Among 10 crystals of space group P-3m1, we looked for a crystal with an electron–phonon coupling constant of 0.484, within 0.020. Each candidate was calculated separately with PBEsol in the unnamed code. Earlier calculations had given the Fermi velocity for every candidate. The values were as follows.

| candidate | mean Fermi velocity (×10⁵ m/s) |
|---|---|
| TaVC2 | 3.4 |
| CuAgSb2 | 7.7 |
| CuAuSn2 | 11.3 |
| AgAuSn2 | 10.5 |
| Ti2Mo | 2.8 |
| CuAgSn2 | 10.7 |
| WMoC2 | 3.6 |
| TiAg | 2.4 |
| W2Mo | 7.9 |
| Hf2PC | 3.4 |

Previous results for crystals of space group P-3m1 pointed to a smaller electron–phonon coupling constant in those with a higher Fermi velocity, and this served as the guide for the search.

1. CuAgSb2 was taken first, and its electron–phonon coupling constant came out at 0.684.
2. The result was above the target, and we moved to a higher Fermi velocity with AgAuSn2 (10.5 ×10⁵ m/s), which gave 0.494.

This was the crystal in question, found after two runs.